Looking through films that contain nitrogen for the right electron affinity

Which of the 16 films that contain nitrogen has an electron affinity of 2.9 eV, give or take 0.1 eV? I checked one candidate at a time with rSCAN calculations in VASP. Before these calculations, I relaxed the structures with PBEsol. Earlier calculations already give the band gap of every candidate, listed below.

\begin{tabular}{lrrr}
\hline
candidate & crystal structure & film & band gap (eV) \\
\hline
TiSiN2O(010) & Cc & 11.6 Å & 2.14 \\
Sb3N5(001) & Cmcm & 15.6 Å & 0.42 \\
RbC2N3(010) & Pbcm & 9.8 Å & 4.86 \\
ScInN2(110) & P4/mmm & 9.1 Å & 0.43 \\
Al3GaIn2N6(10-10) & – & 9 Å, In at the surface & 1.50 \\
Sc2Ga5In3N10(11-20) & – & 8 Å, Sc at the surface & 1.71 \\
Ga5In3Bi2N10(11-20) & – & 8 Å, Bi at the surface & 1.75 \\
Sc2Al3GaN6(10-10) & – & 9 Å, Sc at the surface & 2.38 \\
TaNO(001) & P2\_1/c & 5.1 Å & 2.26 \\
GaAlN2(110) & P4/mmm & 6.2 Å & 0.93 \\
AlN(10-10) & wurtzite & 10.8 Å & 3.08 \\
Sc2AlIn3N6(010) & – & 10 Å, N at the surface & 0.64 \\
Al2PN(11-20) & P3m1 & 5.2 Å & 1.79 \\
GaInN2(11-20) & – & 8 Å, In at the surface & 1.03 \\
Al5B2N7(110) & – & 11 Å, B at the surface & 1.73 \\
Sc2Al5N7(110) & – & 11 Å, Sc at the surface & 1.84 \\
\hline
\end{tabular}

Among films that contain nitrogen, a larger band gap has mostly gone with a smaller electron affinity in earlier results. That steered which candidate I picked next. TiSiN2O(010) came first and gave 3.3 eV. Too high, so I picked TaNO(001), whose band gap of 2.26 eV is larger. Its result was 4.9 eV. For TaNO(001) the result went the opposite way from what the band gap suggested, so the band gap is not the only factor. With the result too high, RbC2N3(010) came next because of its larger band gap (4.86 eV). It gave 1.6 eV. To bring the value up, I chose AlN(10-10), with a smaller band gap of 3.08 eV, and it gave 2.9 eV. That matches the target of 2.9 eV, so the search among the crystals ended here after four runs.